Consider IrO2 (rutile). Calculations with MACE-MPA-0 in MACE are used to find the biaxial strain in the (001) plane at which its volume per atom equals 10.898 Å³, to within 0.020 Å³. The setting cannot be varied freely here, because results can be obtained at -1.5, -0.75, 0, +0.75 and +1.5 % and at no other values.

Our first run is made at 0 %, and it gives 11.110 Å³. So far the value is too high. Since stretching a crystal usually gives it more volume, the next setting should lie on the side that corrects this, and we therefore try −0.75 %, which gives 11.009 Å³. Drawing a straight line through the last two results, we expect the target near −1.57 %. We therefore run at −1.5 %, the closest setting available, and obtain 10.906 Å³. This is within the tolerance of the target, so the search ends here.